Problem: which of 16 crystals that contain tin has a Debye temperature of 454.00 K, within 10.00 K? I calculate the Debye temperature with PET-OMat-S in UPET 0.3.1, one candidate at a time.

I use the known mean atomic mass of the candidates, given in the following table.

```
candidate      structure  mean atomic mass (u)
Si5Sn               Imm2                  43.2
Co3GeSnS2           R-3m                  61.8
Sc6TlSnB2          Fm-3m                  61.4
Ge6SnPbTe8            Cm                 111.4
KSnAs             P6_3mc                  77.6
NiCu2Ag2PdSn2         Pm                  93.2
GaAg6Sn            P-6m2                 104.5
Pd4Ge2SnPb            Pm                 112.1
Si2GeSnC2           Imm2                  45.3
La2MgAu2Sn          P3m1                 135.8
SiGe3Sn3C            R3m                  76.8
Ca6SnBiN2          Fm-3m                  59.6
Ni2Cu3AgSn2         Pmm2                  81.7
CoCuPdSn            Pmm2                  86.9
TiCo2SnO6             R3                  38.0
V3Mn3Sn2           P-6m2                  69.4
```

Earlier results for crystals that contain tin show that those with a higher mean atomic mass mostly have a lower Debye temperature. I use this to choose the next candidate.

For SiGe3Sn3C, my first candidate, I obtain 281.86 K.

Since that falls short, I pick TiCo2SnO6, with the lower mean atomic mass of 38.0 u. Its result is 482.85 K.

A straight line through the last two results puts the target at a mean atomic mass of about 43.6 u. Of the crystals left, Si5Sn comes nearest (43.2 u), and it gives 457.26 K.

This is the crystal I was looking for, found after three runs.